# WN (WC type): adjusting pressure to reach a chosen lattice parameter c

This section searches for the pressure that brings the lattice parameter c of WN (WC type) to 2.868 Å, within 0.001 Å. All runs use PBEsol in CP2K. Our runs are limited to the settings 0, 4, 8 and 16 GPa.

The search starts at 16 GPa, where the result is 2.847 Å.
So far the result is too low. We know that pressure usually shortens the lattice parameters. This points to 8 GPa, which yields 2.861 Å.
The last two runs suggest, by a straight line, that the target lies at about 4.0 GPa. We therefore run at 4 GPa, the closest available choice, and get 2.868 Å.
The search stops here, with three runs in total, because this value matches 2.868 Å closely enough.